How to search crystals of space group R-3c for a target static permittivity

Here we search among 11 crystals of space group R-3c for a static permittivity of 19.13. A result within 0.40 counts as a match. We calculate the candidates one after another with PBE in VASP.

For each candidate, the band gap is already known from earlier calculations. The table that follows lists them.

| candidate | band gap (eV) |
|---|---|
| Al2S3 | 2.443 |
| ScBO3 | 4.135 |
| Ca4PdO6 | 1.785 |
| CdCO3 | 2.611 |
| MgCO3 | 4.969 |
| GaF3 | 4.623 |
| Al2O3 | 5.853 |
| ScF3 | 6.098 |
| Cs4PbBr6 | 3.906 |
| AlBO3 | 5.822 |
| CaCO3 | 5.017 |

When we choose among the candidates, a pattern from earlier results helps. In crystals of space group R-3c, those with a larger band gap mostly have a lower static permittivity.

To begin, we calculate MgCO3 and obtain a static permittivity of 7.03. Since the value is too low, a crystal with a smaller band gap is chosen next. This is Al2S3, with 2.443 eV, and it gives 15.78. Too low. So the next pick has a smaller band gap. Ca4PdO6, with 1.785 eV, gives 18.92. We can stop here: this crystal meets the target of 19.13.